Finding the biaxial strain in the (100) plane that gives GeO2 (rutile) the phonon-limited electron mobility at 300 K in the strained plane we want

Which biaxial strain in the (100) plane gives GeO2 (rutile) a phonon-limited electron mobility at 300 K in the strained plane of 519.35 cm²/(V s), to within 6.00 cm²/(V s)? We find out by calculating with PBEsol in Quantum ESPRESSO. The mobility also draws on other calculations: HSE06 bands from VASP, and GGA electron–phonon couplings from Quantum ESPRESSO. We can only run calculations at 0, +1.5, +3 and +4.5 %, so those are the settings we have to work with.

We begin with 0 %, which gives 424.88 cm²/(V s). Starting at an end of the range, we get a value that is too low. That leaves one direction to search in. +3 % comes next and gives 516.80 cm²/(V s). That falls inside the tolerance around the target, and we are done after two runs.